# Matching a chosen minimum optical phonon frequency within crystals of space group P3m1

Which of 10 crystals of space group P3m1 has a minimum optical phonon frequency of 59.6 cm⁻¹, to within 3.0 cm⁻¹? The minimum optical phonon frequency is calculated with vdW-DF-C09 in SIESTA 5.4.2, one candidate at a time.

Values of volume per atom for the candidates come from earlier calculations and are given below.

| candidate | volume per atom (Å³) |
|---|---|
| Zn2TeSe | 25.279 |
| Ga2InSbAs2 | 27.266 |
| InBSbN | 17.527 |
| GaBP2 | 16.006 |
| Ge3C | 17.584 |
| Zn2CuO3 | 11.641 |
| MgZn2SeS2 | 21.991 |
| MgSnN2 | 14.485 |
| Si3Pb | 24.768 |
| MgGeN2 | 12.318 |

Earlier results for crystals of space group P3m1 show that those with a larger volume per atom mostly have a lower minimum optical phonon frequency. This guides the choice here, though the rule is drawn from crystals of space group P3m1 only.

Starting with GaBP2, the result is 111.0 cm⁻¹. Above the target, so the search moves to a larger volume per atom. Si3Pb, with 24.768 Å³, gives 45.5 cm⁻¹. On a linear estimate the target needs a volume per atom of about 22.882 Å³. Among the remaining candidates, MgZn2SeS2 is closest at 21.991 Å³. Its result is 61.7 cm⁻¹. The crystal matches the target of 59.6 cm⁻¹, so no further crystals need checking.